Going through crystals that contain gallium for one with the wanted minimum direct gap

Goal: find which of 11 crystals that contain gallium has a minimum direct gap of 1.63 eV, within 0.10 eV. We calculate the minimum direct gap one candidate at a time with r2SCAN in the unnamed plane-wave code. From earlier calculations we already know the mean nearest-neighbour distance for every candidate. Here they are:

| candidate | structure | mean nearest-neighbour distance (Å) |
|---|---|---|
| Sr2CaGa3Sn3H3 | R3 | 2.16 |
| Ga2AsP | P-4m2 | 2.39 |
| Sc2GaInN4 | P2_1/m | 2.20 |
| Al2GaInN4 | Pm | 1.93 |
| Al2GaIn2As5 | R3m | 2.49 |
| ScAl3Ga2N6 | C2/m | 2.03 |
| AlGa2Sb3 | C222_1 | 2.66 |
| Al7GaP8 | Pm | 2.37 |
| SrAlGaS4 | P4/nbm | 2.39 |
| InGaZnO4 | Imma | 2.02 |
| GaInTe2 | I222 | 2.89 |

Earlier work on crystals that contain gallium suggests a rule of thumb: where the mean nearest-neighbour distance is larger, the minimum direct gap is mostly smaller. We follow it here.

We started with Sc2GaInN4. Its minimum direct gap comes out at 1.82 eV.

The last result is above the target, so the search moves to a larger mean nearest-neighbour distance. Al7GaP8, with 2.37 Å, gives 2.19 eV.

That went the wrong way for Al7GaP8. Mean nearest-neighbour distance clearly isn't the whole story, but the search goes on. Since the value exceeds the target, the next candidate is Al2GaIn2As5, whose mean nearest-neighbour distance is larger at 2.49 Å. Its result is 0.63 eV.

Too low, so we chose Ga2AsP, with a smaller mean nearest-neighbour distance of 2.39 Å. It gives 1.57 eV.

That matches 1.63 eV within the tolerance, so this is our crystal.